### Biaxial strain in the (010) plane as a means of setting the mean nearest-neighbour distance of HfTi2VO8 (Cmmm)

The aim is to find the biaxial strain in the (010) plane that brings the mean nearest-neighbour distance of HfTi2VO8 (Cmmm) to 1.918 Å with a tolerance of 0.002 Å. Calculations are carried out at the LDA level in VASP. No settings other than -1.6, -0.8, 0, +0.8 and +1.6 % were included in the calculations.

A first run is performed at 0 % and gives 1.927 Å. The present value is too high. Because stretching a crystal usually moves its atoms apart, the appropriate next setting is -1.6 %, and this yields 1.908 Å. From a linear estimate through the last two points, the target should lie at roughly -0.76 %. At -0.8 %, the closest available setting, we obtain 1.919 Å. Agreement with 1.918 Å is thus achieved within the tolerance, concluding the search after three runs.